Selection of point defects in crystals that contain aluminium by substitution energy

Among 12 point defects in crystals that contain aluminium, one with a substitution energy of 5.1 eV, within 0.2 eV, was sought. Each candidate was calculated in turn with PBE in VASP.

The table below lists the change in volume per atom of the candidates, taken from earlier calculations.

| candidate | crystal structure | defect | change in volume (%) |
|---|---|---|---|
| Al2Ir | P4/mmm | Sn-doped, cell of 24 atoms | 0.124 |
| AlIn3BiSb3 | R3m | Ge-doped, cell of 32 atoms | 0.650 |
| Li2VAlO4 | P2/m | Sn-doped, cell of 32 atoms | 4.826 |
| Al2GaInO6 | R3 | Sc-doped, cell of 40 atoms | 1.260 |
| Al3AsN2 | Imm2 | Ge-doped, cell of 30 atoms | −0.508 |
| Al3Pd2 | P-3m1 | Zn-doped, cell of 30 atoms | 0.081 |
| Al6Sb2As3P | Cm | S-doped, cell of 24 atoms | −0.690 |
| TaAlSiC | R3m | Ge-doped, cell of 28 atoms | 0.556 |
| ScAlN2 | C2/m | Si-doped, cell of 24 atoms | 0.616 |
| TiTaNbAl9 | Fmm2 | Cd-doped, cell of 36 atoms | 1.153 |
| YAl3N4 | C2/m | Ti-doped, cell of 32 atoms | −0.100 |
| AlGa2N3 | P3m1 | C-doped, cell of 24 atoms | 1.336 |

Among point defects in crystals that contain aluminium, a larger change in volume per atom mostly went with a higher substitution energy in earlier results, and the search made use of this. First, Ge-doped Al3AsN2 was calculated, giving 0.1 eV. Since the value was too low, C-doped AlGa2N3 was calculated next, as its change in volume per atom of 1.336 % was larger. The result was 4.1 eV. The value fell short of the target, so the search moved to a larger change in volume per atom, taking Sn-doped Li2VAlO4 (4.826 %). It gave 5.2 eV. With this, the crystal matching 5.1 eV had been found, after three runs.